Searching crystals that contain platinum for a target maximum atomic spin moment

Search over 11 crystals that contain platinum for a maximum atomic spin moment of 2.184 μB within 0.100 μB. Method: r2SCAN+rVV10 in VASP, one candidate per run. Structures: relaxed with r2SCAN before these calculations. Earlier calculations give the density of states near the Fermi level of each candidate:

```
candidate            DOS within 0.2 eV of the Fermi level (states/eV per atom)
Al4CoCu2Pt (Cmmm)                                                        0.218
Al4Co2Pt (Cm)                                                            0.299
Al4CoPtIr2 (Cmmm)                                                        0.211
FeNiPdPt (P2/m)                                                          0.697
CrNiPdPt (P2/m)                                                          1.108
Al2Ni2Cu3Pt3 (Pm)                                                        0.526
Al4CoPtRu2 (Cmmm)                                                        0.349
MnFePt6 (P4/mmm)                                                         0.629
CoNiPdPt (P2/m)                                                          0.790
Al4CoPtRh2 (P4/mmm)                                                      0.342
MnNiPdPt (P2/m)                                                          0.590
```

Guide: for crystals that contain platinum, earlier results show a larger maximum atomic spin moment mostly where the density of states near the Fermi level is higher.

CrNiPdPt comes first and yields 3.447 μB. Above the target, so a lower density of states near the Fermi level is needed: CoNiPdPt, at 0.790 states/eV per atom, gives 2.153 μB. So this crystal is the one sought.